Selection by volume per atom among crystals of four elements

Target for this search: a volume per atom of 12.96 Å³, within 0.50 Å³, among 13 crystals of four elements. The candidates are calculated one by one with PBE in VASP 6.6.1.

The mean atomic mass of each candidate, known beforehand, is given in the table below.

| candidate | structure | mean atomic mass (u) |
|---|---|---|
| LuScTa2O8 | Cm | 59 |
| AlGaIn2As4 | Fmm2 | 78 |
| PrErFeSi2 | C2/m | 84 |
| Hf18Co5SiSn3 | Pm | 144 |
| Ca2ScTaO6 | I4/m | 40 |
| La2Ni2Rh3B4 | Fmmm | 68 |
| K4MnZnTe4 | I222 | 79 |
| CsYZr2O6 | P4/mmm | 50 |
| ZnCdBi4O12 | Pm | 67 |
| SrZr2SnO6 | Amm2 | 48 |
| Al3Ga4As4N3 | R3m | 50 |
| ZrTiSi2Ge2 | C2 | 57 |
| Sr2YCo13B2 | P6/mmm | 58 |

For crystals of four elements, previous results indicate that the volume per atom is mostly larger when the mean atomic mass is higher. This is used to order the candidates.

For AlGaIn2As4, the first candidate, the calculation gave 26.42 Å³.

Too high. Following the rule of thumb, Ca2ScTaO6 was chosen next for its lower mean atomic mass of 40 u, and it gave 12.67 Å³.

This identifies the crystal in question, and no further candidates were examined.